For Sc2SiGeO7 (Cm), we want a density of 3.782 g/cm³ (within 0.006 g/cm³) and ask which biaxial strain in the (001) plane gives it. Calculations with r2SCAN+rVV10 in the unnamed plane-wave code were used to find out. The runs were limited to -1.6, -0.8, 0, +0.8 and +1.6 %, so no other settings were available to us.

We started at 0 % and got 3.845 g/cm³. Since stretching a crystal usually lowers its density and our value was too high, it made sense to try +0.8 % next. That run gave 3.815 g/cm³.

Following a straight line through the two latest points, the target should be at roughly +1.68 %. At +1.6 %, the closest setting available, we get 3.786 g/cm³. That lies within the tolerance of the target, so no more runs are needed.